Among 10 crystals of space group F-43m, the one with a minimum direct gap of 4.314 eV is to be found, to within 0.100 eV. The candidates are calculated one at a time in GPAW 26.7.0 with PBE0@PBE. Before these calculations, the crystal structures had been relaxed with PBE. The following table lists the mean atomic mass of each candidate, which is already known.

\begin{tabular}{lr}
\hline
candidate & mean atomic mass (u) \\
\hline
KAgGeF6 & 37.07 \\
RbClO4 & 30.82 \\
LaMgTlMoO6 & 55.95 \\
KSrHfBiO6 & 61.02 \\
HfMoPbO6 & 64.18 \\
CaHfMoO6 & 45.61 \\
KLaMgWO6 & 48.21 \\
KAgSnF6 & 42.19 \\
MgZnIn4O8 & 48.35 \\
KAgSiF6 & 32.12 \\
\hline
\end{tabular}

For crystals of space group F-43m, the mean atomic mass and the minimum direct gap have mostly moved in opposite directions in earlier results: a higher mean atomic mass went with a smaller minimum direct gap. The next candidate is chosen on this basis.

1. First, KAgSiF6 is calculated, and a value of 6.268 eV is found.
2. This result is too high, so a crystal with a higher mean atomic mass is chosen next: KLaMgWO6, whose mean atomic mass is 48.21 u. It gives 5.362 eV.
3. The value is too high. The next candidate is therefore LaMgTlMoO6, whose mean atomic mass of 55.95 u is higher, and 3.301 eV is found for it.
4. If a straight line is drawn through the last two results, the target is expected at a mean atomic mass of about 52.15 u. The closest candidate left is MgZnIn4O8 (48.35 u), for which 3.659 eV is obtained.

Here a search is seen to end without a result. The guiding rule and the values obtained so far suggest that the wanted mean atomic mass lies between 48.21 u and 48.35 u. However, no remaining candidate has a mean atomic mass in this window, so no further run is made. The closest value, 3.659 eV, belongs to MgZnIn4O8.